### Crystals that contain germanium: a search by formation energy

In this exercise I search 16 crystals that contain germanium for a formation energy of -1.03 eV/atom, within 0.04 eV/atom, calculating one candidate at a time with PBEsol in VASP. The following table gives the known mean atomic mass of every candidate.

| candidate | structure | mean atomic mass (u) |
|---|---|---|
| PdIrGe | P6_3/mmc | 124 |
| Ru3Mo3SiGe2 | P-6 | 85 |
| TaNi3Si3Ge | Pm | 64 |
| ZrPtGe3S7 | I4mm | 61 |
| Si3Ge5 | Pm | 56 |
| Co3PtSi2Ge2 | Pm | 72 |
| MoGeS4 | Imma | 49 |
| Pt3RuSi3Ge | R3 | 105 |
| TiMoSi3Ge | C2 | 50 |
| Mg2Ge2SbAs3 | C2 | 68 |
| TaMnGe4 | C2/m | 88 |
| ZnAl2GeO6 | P-6m2 | 29 |
| MgGeAsP | I2_12_12_1 | 51 |
| GeSnSe2 | Cm | 87 |
| Na2NiGeO4 | P-3m1 | 30 |
| Co2Ge | P6_3/mmc | 63 |

Earlier results for crystals that contain germanium show that those with a higher mean atomic mass mostly have a higher formation energy. I use this to choose the next candidate. Starting with Mg2Ge2SbAs3, I find -0.17 eV/atom. I need a lower value, so I go to a crystal with a lower mean atomic mass. For ZnAl2GeO6, with 29 u, I get -2.06 eV/atom. The last two results, joined by a straight line, point to a mean atomic mass of about 50 u. I pick TiMoSi3Ge, the nearest remaining candidate with 50 u, which gives -0.53 eV/atom. From a linear estimate through the last two results, I expect the target near a mean atomic mass of 43 u. The closest remaining candidate is MoGeS4, at 49 u. It yields -0.44 eV/atom. The rule of thumb fails for MoGeS4, whose result moved away from the target. Clearly mean atomic mass does not decide everything. I continue. Since the value is too high, I move to Na2NiGeO4, whose mean atomic mass is lower at 30 u. The result is -1.00 eV/atom. This is the crystal I was after, which ends the search.